Task: among 13 single layers, locate one whose ionisation energy lies within 0.070 eV of 5.953 eV. Each candidate gets its own LAK calculation in VASP. We take structures that were relaxed beforehand with r2SCAN+D3(BJ), not with the method of these calculations.

The table lists the band gap of every candidate, taken from earlier calculations.

| candidate | band gap (eV) |
|---|---|
| BiIO | 2.11 |
| MoS2 | 1.82 |
| Sb2Te2Se | 0.92 |
| ZrSeS | 1.09 |
| ZrHf4Se10 | 1.08 |
| SiP | 2.44 |
| InBr3 | 3.89 |
| Sn2Se3S | 1.39 |
| ZrSn3Se8 | 0.84 |
| GaSe | 2.93 |
| HfS2 | 1.92 |
| ZrPtSn2Se8 | 0.82 |
| Sb4Te5Se | 0.81 |

For single layers, earlier results link a larger band gap to a higher ionisation energy in most cases. That guides which candidate comes next.

Sn2Se3S goes first, with an ionisation energy of 6.401 eV.

Since the value is too high, we try Sb4Te5Se, which has a smaller band gap (0.81 eV). Result: 4.826 eV.

A straight line through the last two results puts the target at a band gap of about 1.23 eV. Of the candidates left, ZrSeS comes nearest (1.09 eV) and gives 6.278 eV.

The linear estimate from the last two results points to a band gap near 1.03 eV. The closest remaining candidate is ZrHf4Se10, at 1.08 eV. Result: 5.956 eV.

That matches 5.953 eV, and the search ends with this crystal after four runs.